Finding the biaxial strain in its plane that gives ZnCdCl4 (single layer) the wanted minimum direct gap

The task is to find out at which biaxial strain in its plane the minimum direct gap of ZnCdCl4 (single layer) equals 3.894 eV, within 0.005 eV, using calculations with PBEsol+SOC in FLEUR MaX-R8.1. A different method, PBE, was used earlier to relax the crystal structures. Only the settings 0, +0.5, +1 and +2 % can be used for the runs, so we have to pick from this list.

The first run, at 0 %, gives 3.945 eV.

Here is what we know so far: the first run used the end of the range, and its value is too high. The remaining settings all lie on one side of it. Trying +1 % next, we get 3.897 eV. This result is within the tolerance, and we are done after two runs.